Screening crystals that contain indium for a target maximum zone-centre phonon frequency without LO shift

Among 11 crystals that contain indium, one with a maximum zone-centre phonon frequency without LO shift of 588 cm⁻¹, within 20 cm⁻¹, is sought. Calculations with PBEsol in the unnamed code are run one candidate at a time.

Earlier calculations report the volume per atom for all candidates. The values are collected in the following table.

| candidate | volume per atom (Å³) |
|---|---|
| InAg6Sn (P-6m2) | 17.956 |
| InCu7O4 (C2/m) | 13.872 |
| GaInAsN (Pmc2_1) | 18.547 |
| ZnGaIn3CdO8 (R3m) | 12.688 |
| AlIn5Sb3As3 (P3m1) | 30.381 |
| InCu3 (Cu3Au type) | 13.612 |
| In2Ni6C (Fm-3m) | 11.673 |
| AlIn3Sb3N (R3m) | 27.010 |
| Y3ScIn4B4N12 (P3m1) | 12.425 |
| Al5InP6 (Pmm2) | 21.188 |
| CaIn2Te4 (I-4) | 34.747 |

Earlier results for crystals that contain indium show a trend. Those with a larger volume per atom mostly have a lower maximum zone-centre phonon frequency without LO shift. We use this to guide the choice.

We start with Y3ScIn4B4N12, which gives 1088 cm⁻¹. The result is above the target. The next choice is AlIn3Sb3N, with a larger volume per atom of 27.010 Å³. It gives 599 cm⁻¹. The target of 588 cm⁻¹ is met by AlIn3Sb3N, with 599 cm⁻¹, after two runs.